**Finding the biaxial strain in the (001) plane that gives MnS (I-4m2) its wanted density**

This search asks at which biaxial strain in the (001) plane MnS (I-4m2) reaches a density of 3.511 g/cm³, within 0.005 g/cm³. Quantum ESPRESSO 7.5 with PBE supplies the values. Only the settings -2, -1, 0, +1 and +2 % are available for a run, and the search stays within them.

The search begins at 0 %, which gives 3.497 g/cm³. So far the value is too low. We know that stretching a crystal usually lowers its density. This points to -2 % as the next setting, and it yields 3.545 g/cm³. The last two runs, joined by a straight line, point to about -0.6 %. At -1 %, the nearest available setting, we find 3.520 g/cm³. Since 3.511 g/cm³ falls between the results of the adjacent settings -1 % and 0 %, and both lie outside the tolerance, no setting succeeds. The nearest is -1 % with 3.520 g/cm³. A linear estimate puts the target at roughly -0.6 %.